# Target volume per atom of Cr2HgS4 (spinel): scan over strain along [001] under uniaxial stress

The aim was to find the strain along [001] under uniaxial stress at which the volume per atom of Cr2HgS4 (spinel) reached 19.696 Å³, within 0.008 Å³. This was answered with PET-OMat-S calculations in UPET 0.3.1. Runs were possible only at the following settings: -3, -2, -1 and 0 %.

At −2 %, the first run gave 19.624 Å³. The result up to this point was too low, and stretching a crystal usually gives it more volume. The search therefore went on with 0 %, which gave 19.739 Å³. The last two runs, joined by a straight line, met the target near −0.7 %. The next run used −1 %, as near as was available, and gave 19.692 Å³. This was within the tolerance, and the search ended after three runs.